## Searching crystals that contain sulfur for a wanted band gap

Which of 11 crystals that contain sulfur has a band gap of 2.45 eV, within 0.10 eV? We calculate the band gap with revPBE+D3(BJ) in Quantum ESPRESSO 7.5, one candidate at a time.

We already know the mean atomic mass of all candidates, as the following table shows.

| candidate | mean atomic mass (u) |
|---|---|
| CdPbSeS (R3m) | 108 |
| Mg2SeS (P3m1) | 40 |
| InS (rock salt) | 73 |
| Cd2SeS (P3m1) | 84 |
| ZnS (P6_3mc) | 49 |
| CaS (rock salt) | 36 |
| MgHgS2 (R3m) | 72 |
| Hg2SeS (P3m1) | 128 |
| BeHgS2 (R3m) | 68 |
| Ca4S3O (Pm-3m) | 34 |
| Ca2SO (P4/mmm) | 32 |

Earlier results for crystals that contain sulfur show that those with a higher mean atomic mass mostly have a smaller band gap. We use this to guide the choice among the candidates.

The first candidate is Hg2SeS, and its band gap comes out at 0.00 eV. We are too low, which points to a crystal with a lower mean atomic mass. With 49 u, ZnS fits, and it gives 2.40 eV. That makes this crystal the one we wanted, and the search is done.